This entry records a search for the biaxial strain in the (10-10) plane at which SiPbF6 (R-3) has a band gap of 5.56 eV, to within 0.01 eV. All runs use LDA in Quantum ESPRESSO 7.5. Calculations could be carried out only at the following settings: -1, -0.5, 0, +0.5 and +1 %.

The series began at 0 %, with a result of 5.59 eV. As the value is too high and the direction is not yet known, a second point was calculated at -1 %. The result was 5.52 eV. A linear estimate from the last two results places the target near -0.43 %. The run at -0.5 %, the closest setting available, gave 5.56 eV. The target is thus met within the tolerance, and the search concludes.